# Screening crystals that contain gallium for a target maximum zone-centre phonon frequency without LO shift

The question is which of 13 crystals that contain gallium has a maximum zone-centre phonon frequency without LO shift of 367.65 cm⁻¹, within 20.00 cm⁻¹. I calculate the maximum zone-centre phonon frequency without LO shift for one candidate at a time with SevenNet-l3i5+D3(BJ) in SevenNet. I use the known mean atomic mass of each candidate, given in this table:

| candidate | structure | mean atomic mass (u) |
|---|---|---|
| YGaN2 | C2/m | 46.66 |
| GaInCu2O4 | P-3m1 | 46.95 |
| Ga3InTe4 | P3m1 | 104.30 |
| Ga3InSe4 | P3m1 | 79.98 |
| GaIn4P5 | I-4 | 68.39 |
| Ga2SiO5 | Pnnm | 30.94 |
| GaInTe2 | R3m | 109.94 |
| GaInTe2 | P6_3mc | 109.94 |
| GaIn2Sb3 | Cc | 110.77 |
| Ga3InS4 | P3m1 | 56.53 |
| ScZn3GaO6 | R3m | 36.98 |
| YGa2InO6 | P-3m1 | 43.92 |
| CaLiGaAs2 | P3m1 | 53.32 |

Guide for the search: among crystals that contain gallium, earlier results show that a higher mean atomic mass mostly comes with a lower maximum zone-centre phonon frequency without LO shift.

My first calculation is for ScZn3GaO6. It gives 703.94 cm⁻¹. The last value is too high. I continue with Ga3InSe4, whose mean atomic mass of 79.98 u is higher, and get 279.29 cm⁻¹. From a straight line through the previous two points, I expect the target at a mean atomic mass of roughly 71.03 u. I calculate GaIn4P5 (68.39 u), the nearest one left, and obtain 333.44 cm⁻¹. I estimate with a straight line through the last two results that the target lies at a mean atomic mass of about 61.07 u. The nearest remaining candidate, Ga3InS4 (56.53 u), gives 323.32 cm⁻¹. The result for Ga3InS4 moved away from the target, against the rule of thumb. The mean atomic mass is clearly not all that counts. I continue the search. With the result below the target, I go to a lower mean atomic mass and calculate GaInCu2O4 (46.95 u). It gives 712.62 cm⁻¹. Linear estimate from the last two results: the target at a mean atomic mass near 55.44 u. The closest remaining candidate is CaLiGaAs2, with 53.32 u, and it yields 361.70 cm⁻¹. This crystal is the one I was looking for, so the search ends here.